**Target longitudinal speed of sound across crystals of space group Cmmm**

This search looks for a longitudinal speed of sound of 7.04 km/s, within 0.20 km/s, among 13 crystals of space group Cmmm, calculating one candidate at a time with SevenNet-l3i5 in SevenNet.

The volume per atom of every candidate is known from earlier calculations:

```
candidate,volume per atom (Å³)
ScNbO4,12.3
Al6CoNi3Ru2,12.6
Ge4TeSe3,23.9
Pb4TeSe3,31.4
Y3TaO7,13.8
CsRb3K2Br6,36.9
LaZnPt4,18.8
YTaO4,13.7
TiTeO4,12.4
VMnO4,10.0
ZrTeO4,14.0
LaLuMgGe2,23.7
Sn4TeSe3,28.9
```

In earlier results for crystals of space group Cmmm, those with a larger volume per atom mostly have a lower longitudinal speed of sound. The choice of candidate follows this trend.

The first candidate is YTaO4, with a longitudinal speed of sound of 6.30 km/s.

Below the target. Next is VMnO4, whose volume per atom is smaller at 10.0 Å³, giving 8.15 km/s.

Drawing a straight line through the two latest points gives a volume per atom near 12.2 Å³, so ScNbO4 (12.3 Å³) is next. It gives 8.05 km/s.

A larger volume per atom should lower the result, so Al6CoNi3Ru2 (12.6 Å³) follows and gives 6.37 km/s.

Since the result lies below the target, TiTeO4 comes next, with a smaller volume per atom of 12.4 Å³. Its value is 6.99 km/s.

That matches the target of 7.04 km/s, so this is the crystal sought. The search ends after five runs.